Using r2SCAN+D3(BJ) in GPAW, I searched for the pressure at which the band gap of Li2S (antifluorite) equals 3.794 eV, within a tolerance of 0.009 eV. Only the settings 0, 3, 6 and 12 GPa can be run, and no values in between.

At 0 GPa, the first calculation gave 3.860 eV. With the extreme setting of the first run giving too high a result, every remaining candidate lay on a single side of it. Of these, 6 GPa was tried next, and the calculation returned 3.768 eV.

The last two runs, joined by a straight line, suggest about 4.3 GPa. At 3 GPa, the nearest setting available, the result was 3.814 eV. The search ends without a suitable setting. Between the neighbouring settings 3 GPa and 6 GPa, the results enclose 3.794 eV, yet both fall outside the tolerance. The nearest is 3 GPa, at 3.814 eV, and linear interpolation places the target at roughly 4.3 GPa.